We look for a crystal with a volume per atom of 29.38 Å³, give or take 0.40 Å³, among 11 crystals of four elements. Each candidate is calculated in turn with PBE+U in VASP.

Each candidate's mean atomic mass is already available and is shown in the table.

```
candidate	mean atomic mass (u)
Na3Cr2AgO6 (P6_322)	31
BaNa2Mn6O14 (C2)	32
V6Mn2NiO18 (P-1)	28
K2NaV3F12 (R-3m)	27
EuHf3Mn4Ge4 (Pm)	100
Ca7MnPt2O12 (R32)	42
Eu2Tb3CuBi3 (P6_3/mcm)	163
Na2V3MnO8 (R3c)	27
Cs5FeNi2O6 (I-42d)	67
Na2CrPdF7 (Imma)	31
MnTl2NiF7 (Imma)	60
```

Earlier results for crystals of four elements show that those with a higher mean atomic mass mostly also have a larger volume per atom. We used this to guide the choice of candidates. First we calculate Na3Cr2AgO6 and obtain 13.75 Å³. To bring the value up, we take Eu2Tb3CuBi3, which has a higher mean atomic mass (163 u). This gives 29.52 Å³. That matches the target of 29.38 Å³, and the search stops after two runs.